SnO2 (P3_221): choosing the thickness of a film with (0001) faces to reach a given ionisation energy

At what thickness of a film with (0001) faces does the ionisation energy of SnO2 (P3_221) come to 7.93 eV, within 0.04 eV? Calculations with PBE in GPAW provide the answer. Only a fixed set of settings could be run, namely 6.4, 8.5, 10.6 and 12.8 Å.

At 10.6 Å, the first calculation yielded 7.28 eV.

The result lay below the target, and with only one run the direction was unclear. A run at 6.4 Å gave 7.95 eV.

This meets the target: at 6.4 Å, the value is 7.95 eV. The search took two runs.